The aim of this search is to find the biaxial strain in the (100) plane at which the density of Ag3Pd3Sn2 (Pmm2) reaches 10.727 g/cm³, within 0.010 g/cm³. Each run is a PET-MAD-S 1.6 calculation in UPET. Runs are available only at the following settings: -2.4, -1.6, -0.8 and 0 %.

At 0 %, the first calculation gives 10.559 g/cm³. The current result is too low. Since stretching a crystal usually lowers its density, the next setting is chosen on the side that corrects this, which is -0.8 %. It gives 10.643 g/cm³. A linear estimate from the last two results places the target near -1.60 %. The next run is therefore at -1.6 %, the closest setting available, and it gives 10.726 g/cm³. That is close enough to the target of 10.727 g/cm³, and the search stops after three runs.

Here is the complete set of runs from this workflow, arranged by the order of execution.

```
strain (%)	density (g/cm³)
0	10.559
-0.8	10.643
-1.6	10.726
```